**A survey of films with (100) faces for a prescribed electron affinity**

To find a crystal with an electron affinity of 4.576 eV, within 0.050 eV, among 12 films with (100) faces, the candidates are calculated successively with PBEsol in VASP.

The candidates, together with their band gaps from earlier calculations, are listed below.

```
candidate,crystal structure,film,band gap (eV)
Bi2SeO2(100),I4/mmm,3.9 Å,1.51
LiGaS2(100),Pmn2_1,17.1 Å,2.06
Al3Ga2As4P(100),I-4m2,4.0 Å,1.68
Si2GeC(100),Pmn2_1,6.7 Å,0.34
Zn5SeS4(100),Imm2,3.8 Å,2.76
Mg2Sn3O8(100),C2/m,4.9 Å,2.87
MgZn3S4(100),Pmn2_1,3.8 Å,3.19
BaCdPF(100),P4/nmm,6.4 Å,0.74
AlGaInN3(100),P2_1,14.7 Å,1.46
Si2Sn(100),I-4m2,"6.1 Å, H-capped",0.90
AlGa2As2N(100),I-4m2,3.7 Å,0.43
Al3In2AsP4(100),Imm2,4.0 Å,2.00
```

For films with (100) faces, earlier results suggest that a larger band gap usually accompanies a smaller electron affinity, and the candidates are chosen with this in mind.

The first calculation, for LiGaS2(100), gives an electron affinity of 3.925 eV. To raise the result, the search moves to a smaller band gap, selecting Si2Sn(100) (0.90 eV). The value obtained is 3.675 eV. The outcome for Si2Sn(100) runs against the guiding tendency and takes the value further from the target. The band gap is therefore an imperfect guide, and the search goes on. Since the value falls short of the target, the next candidate should have a smaller band gap. The choice falls on Si2GeC(100) (0.34 eV), which gives 4.550 eV. This crystal is therefore the one sought, and the search ends.